Runs with PET-MAD-S 1.6 in UPET 0.3.1 were used to locate the strain along [100] under uniaxial stress at which the transverse strain of TaMoAs3 (C2/m) equals 0.14 % to within 0.03 %. We can run the calculations at -1, -0.5, +0.5 and +1 % and at no other setting.

Starting at -1 %, the result is 0.26 %. So far the value is too high. The next setting follows from the fact that a crystal that is stretched in one direction usually shrinks across it, which points to -0.5 %. Its result is 0.13 %. That is within the tolerance, so the search stops here. An interpolation between the runs puts the exact value of 0.14 % at roughly -0.538 %.